Among 11 films that contain oxygen, we seek one with an electron affinity of 3.70 eV, allowing a deviation of 0.10 eV. Each candidate is calculated separately with LDA, using GPAW. The calculations start from crystal structures that had previously been relaxed with PBE. Earlier calculations give the band gap of each candidate, and these values are listed in the following table.

```
candidate,crystal structure,film,band gap (eV)
Mg5CdO6(100),C2/m,13.9 Å,0.95
Li2AlGaO4(010),C2/m,7.2 Å,2.49
MgZnO2(10-10),R-3m,3.5 Å,1.38
Zr2SO3(010),–,"10 Å, S at the surface",2.09
MgGeO3(0001),R-3,18.6 Å,3.46
Be3Se2O(11-20),–,"11 Å, O at the surface",3.14
SnO2(001),rutile,8.1 Å,0.15
MgTa2O6(001),P4_2/mnm,18.5 Å,2.66
ZrHfO4(010),P2_1/m,5.4 Å,2.93
Si2P2O(010),Cmc2_1,6.4 Å,1.04
BeO(100),P4_2/mnm,7.0 Å,6.58
```

Since earlier results for films that contain oxygen show that those with a larger band gap mostly have a smaller electron affinity, the band gap served as a guide in choosing the next candidate.

A first calculation, for Mg5CdO6(100), returns 3.82 eV.

Since the value lies above the target, the search moves to a larger band gap and takes Si2P2O(010) (1.04 eV), which yields 4.40 eV.

Contrary to the rule of thumb, Si2P2O(010) took the value further from the target. The band gap evidently does not decide the outcome by itself, and the search goes on. Being above the target, this calls for a larger band gap. The next candidate is therefore MgZnO2(10-10), whose band gap of 1.38 eV leads to 4.59 eV.

With MgZnO2(10-10), the result moved the wrong way despite the rule of thumb, so other factors besides the band gap play a part. The search is continued. Since the value lies above the target, the search moves to a larger band gap and takes Li2AlGaO4(010) (2.49 eV), which yields 3.66 eV.

That result matches the target of 3.70 eV, so this crystal is the one that was sought.